Using LAK in VASP, we calculate the density of 14 crystals that contain sulfur one by one until we find a value within 0.20 g/cm³ of 2.00 g/cm³. The mean atomic mass is already known for every candidate and is listed below.

```
candidate         structure  mean atomic mass (u)
KTaS3      cubic perovskite                  63.2
NaYbS2                 R-3m                  65.0
ZnS                wurtzite                  48.7
HfS                 WC type                 105.3
YCuS2                 P-4m2                  54.1
Pb2TeS               P4/mmm                 143.5
Li5PS4Cl2              Amm2                  22.1
CuCSN                P6_3mc                  30.4
Pb2SeS                 Pmmm                 131.4
Sr4Se3S               Pm-3m                  77.4
GeSb2S4                R-3m                  63.5
GeSb2S4               I-4m2                  63.5
Cs2Ga2SO3              R-3m                  60.7
MgPb3S4               Pm-3m                  96.8
```

We rely on a trend seen earlier for crystals that contain sulfur: where the mean atomic mass is higher, the density is mostly higher as well. This helps decide which candidate comes next.

We start with Cs2Ga2SO3. It gives 4.47 g/cm³. That is above the target, so the next candidate should have a lower mean atomic mass: Li5PS4Cl2, whose mean atomic mass is 22.1 u. It gives 1.97 g/cm³. This crystal falls within the tolerance of the target, so the search ends with it.